Calculations with r2SCAN in VASP serve to find the biaxial strain in the (100) plane that brings the band gap of SiGe2Sn3N8 (Pm) to 1.41 eV, to within 0.01 eV. Calculations are available only at -1.5, -0.75, 0, +0.75 and +1.5 %, so the answer must be chosen from these settings.

At -0.75 %, the starting point, the result is 1.50 eV. The value is too high so far, and the direction of change is not yet known, so +0.75 % is tried next. The result is 1.41 eV. The result is within the tolerance, which ends the search after two runs.